Worked exercise: screening crystals of three elements for a given density of states near the Fermi level

We searched among 12 crystals of three elements for one with a density of states near the Fermi level of 0.144 states/eV per atom, within 0.010 states/eV per atom, calculating the density of states near the Fermi level of one candidate at a time with HSE12s in the unnamed plane-wave code. The table below lists the volume per atom of each candidate, taken from earlier calculations.

```
candidate          volume per atom (Å³)
TaNbGe (I4/mmm)                   17.15
Sr2Ti2O5 (P4/mmm)                 12.78
TiMoSi4 (F222)                    13.47
Cu4AgSn (C2)                      14.78
WMo3N4 (P-3m1)                     9.72
SrIrAs (P6_3/mmc)                 23.12
NiAgSn (I4/mmm)                   17.57
TaWMo4 (Cmmm)                     15.78
VMo3N4 (P-3m1)                     9.37
SrPdAs (P6_3/mmc)                 23.68
Al3NiRh2 (P4/mmm)                 12.55
Al3NiCu2 (P4/mmm)                 12.68
```

Earlier data on crystals of three elements showed a larger volume per atom mostly paired with a higher density of states near the Fermi level. The next candidate was chosen with this in mind.

A first run was made for TiMoSi4, giving 0.204 states/eV per atom. Being too high, the result led to the choice of Al3NiCu2, a crystal with a smaller volume per atom of 12.68 Å³, which yielded 0.151 states/eV per atom. This crystal fell within the tolerance, so the search was complete after two runs.